Using PET-OMat-S in UPET, we determine at which pressure the density of WSi2 (I4/mmm) comes to 9.890 g/cm³, within 0.010 g/cm³. Keep in mind that runs exist only for 0, 2, 4 and 6 GPa, so the answer must be one of these settings.

Run one is made at 6 GPa. It gives 9.974 g/cm³.

The value so far is too high. Since pressure raises the density, the next setting to try is 2 GPa, which gives 9.805 g/cm³.

Drawing a straight line through the last two points gives about 4.0 GPa for the target. The nearest setting we can use is 4 GPa. It gives 9.891 g/cm³.

This is within the tolerance, so the search ends here.